Using LDA in VASP 6.6.1, we search for the pressure that brings the lattice parameter c of La3Si2 (P4/mbm) to 4.31 Å, accepting any result within 0.01 Å. The setup allows runs at 0, 1, 2, 3 and 4 GPa only, and nothing in between.

A first run at 4 GPa yields 4.24 Å.
Our current value was too low. Physics helps here: pressure usually shortens the lattice parameters. That fixes the side of the next setting, 3 GPa, and the run there gave 4.26 Å.
The last step went the right way but not far enough, so the next run is at 2 GPa, further on. It gives 4.28 Å.
The direction was right, but the step was too short. At 0 GPa, further along, the result is 4.33 Å.
Taking a straight line through the last two runs, we expect the target near 0.8 GPa. The run at 1 GPa, the nearest setting available, gives 4.31 Å.
This result is inside the tolerance, so the search is complete.

The following table gives every run from this report, listed in the order in which it was done.

| pressure (GPa) | c (Å) |
|---|---|
| 4 | 4.24 |
| 3 | 4.26 |
| 2 | 4.28 |
| 0 | 4.33 |
| 1 | 4.31 |